Our target is a maximum zone-centre phonon frequency without LO shift of 178 cm⁻¹, with a tolerance of 20 cm⁻¹, somewhere among 13 crystals with the zinc-blende structure. We calculate the candidates one by one with PBEsol in Quantum ESPRESSO. Earlier calculations have already provided the bulk modulus of these candidates. They are listed here.

| candidate | bulk modulus (GPa) |
|---|---|
| TiN | 215.9 |
| GaN | 187.5 |
| BeO | 218.7 |
| RbF | 19.6 |
| BeSe | 80.0 |
| AgSe | 63.6 |
| CdS | 61.3 |
| AgCl | 39.4 |
| BAs | 141.0 |
| AlN | 200.9 |
| SnC | 135.0 |
| AlP | 86.9 |
| BP | 169.3 |

To choose the next candidate, the workflow relies on earlier results for crystals with the zinc-blende structure: in these, a higher bulk modulus mostly comes with a higher maximum zone-centre phonon frequency without LO shift. Our first calculation, for BeSe, gives a maximum zone-centre phonon frequency without LO shift of 511 cm⁻¹. The target lies below this result, so the search continues with RbF, which has a lower bulk modulus of 19.6 GPa. It yields 180 cm⁻¹. This is the crystal the search was looking for.